Which of 8 films with (11-20) faces has a surface energy of 0.30 J/m², within 0.07 J/m²? The surface energy is calculated with PET-OMAD-S in UPET, one candidate at a time. Values of mean nearest-neighbour distance for the candidates, taken from earlier calculations:

| candidate | crystal structure | film | mean nearest-neighbour distance (Å) |
|---|---|---|---|
| AlGa2InAs4(11-20) | R3m | 8.3 Å | 2.46 |
| Pb2SeS(11-20) | R-3m | 8.5 Å | 2.77 |
| Ga3AlN4(11-20) | P3m1 | 8.0 Å | 1.88 |
| Ga3Sb2As(11-20) | P3m1 | 8.6 Å | 2.54 |
| ScInN2(11-20) | R-3m | 8.1 Å | 2.17 |
| GaInSbAs(11-20) | P3m1 | 8.7 Å | 2.56 |
| SiGe2C(11-20) | P3m1 | 3.6 Å | 1.98 |
| WSiC2(11-20) | R3m | 9.3 Å | 1.89 |

Among films with (11-20) faces, those with a larger mean nearest-neighbour distance have mostly had a lower surface energy in earlier results, and the choice of candidates follows this.

For Ga3Sb2As(11-20), the first candidate, the surface energy is 0.51 J/m². The result is too high, so GaInSbAs(11-20) follows, with a larger mean nearest-neighbour distance of 2.56 Å. It yields 0.31 J/m². After two runs, GaInSbAs(11-20) meets the target with 0.31 J/m².